Sought: the pressure that gives WSnO5 (I4mm) a mean nearest-neighbour distance of 1.8539 Å, within 0.0010 Å. All runs were made with PBE in Quantum ESPRESSO. No settings other than 0, 1.5, 3 and 6 GPa were considered in the calculations.

At 6 GPa, the first run yields 1.8445 Å. The next run used 3 GPa, which gave 1.8544 Å. This setting was chosen on the side indicated by physics, since pressure usually brings the atoms closer together and the preceding value was too low. The target 1.8539 Å is thereby reached within the tolerance, and no further runs were made. Interpolation between the runs places the exact value of 1.8539 Å at about 3.15 GPa.